Adjusting biaxial strain in the (100) plane to reach a target band gap in ZrO2 (Pca2_1)

We want the biaxial strain in the (100) plane at which ZrO2 (Pca2_1) has a band gap of 5.653 eV, to within 0.010 eV. The runs below use HSE06@PBE in GPAW. Keep in mind that the geometries come from an earlier relaxation with PBE. Keep in mind that the calculations are available at 0, +1, +2 and +3 % and at no other settings.

We start at 0 %. This gives 5.820 eV. Starting from an extreme setting, the first result was too high. Settings on that side are exhausted by definition, so we move inward to +2 %. The result there is 5.646 eV. That result is close enough to the target, and the search ends.